We search for the volume per atom that brings the pressure of Ba (Pm-3m) to 0.3 GPa, with a tolerance of 0.1 GPa. Each run uses RPBE in the unnamed plane-wave code. The calculations can be set up for the following settings and no others: 62.1, 64.8, 67.5, 70.2, 72.9 and 75.6 Å³.

The first run, at 75.6 Å³, gives -0.5 GPa. It is known that a smaller volume means a higher pressure. The value so far is too low, so the next run uses 72.9 Å³, with a result of -0.4 GPa. Still on the same side of the target, we go on to 70.2 Å³. This gives -0.2 GPa.

The last step went the right way but not far enough. The next run, at 67.5 Å³, gives 0.0 GPa. The direction was right, the step too short. Going further to 64.8 Å³ gives 0.3 GPa. With 0.3 GPa at 64.8 Å³, the target of 0.3 GPa is met after five runs.